Our aim was to tune the share of Pt replaced by Rh until the longitudinal speed of sound of Pt (fcc) came within 0.10 km/s of 5.11 km/s. All runs were done in Quantum ESPRESSO 7.5 with PBEsol. The calculations could be done at 0, 25, 50, 75 and 100 % only.

We started at 75 % and got 5.79 km/s. This is higher than we want, and we need a second point to see which way to go. At 50 % we get 5.17 km/s. This is close enough to 5.11 km/s, and we are done after two runs.